Search over share of Ti replaced by Zr for TiSe2 (single layer). Target lattice parameter a: 3.54 Å within 0.01 Å. Each run is a PBEsol calculation in Quantum ESPRESSO 7.5. Calculations can be done for 0, 25, 50, 75 and 100 % and for no other settings.

Run 1, at 100 %: 3.74 Å. Run one was at an extreme setting. The value was above the target. Only one direction is left to search. 75 % was tried next. Result: 3.67 Å.

Drawing a straight line through the two latest runs points to about 29 %. So the next run is at 25 %, which gives 3.54 Å. The value is within the tolerance. The target was 3.54 Å. Runs made: three runs.